### Finding the thickness of a film with (110) faces that gives CdO (zinc blende) the wanted mean nearest-neighbour distance

This entry searches for the thickness of a film with (110) faces at which the mean nearest-neighbour distance of CdO (zinc blende) is 2.1306 Å, allowing 0.0020 Å. PBEsol calculations in VASP 6.6.1 supply the values. For reference, the settings that can be run are 5.4, 7.2, 9 and 10.7 Å. Values in between cannot be computed directly.

At 9 Å the result is 2.1447 Å.

The result lies above the target, and the direction is not yet known. A run at 10.7 Å gives 2.1505 Å.

The value moved away from the target, so I try 7.2 Å in the opposite direction and get 2.1305 Å.

With this result inside the tolerance, the search is complete after three runs.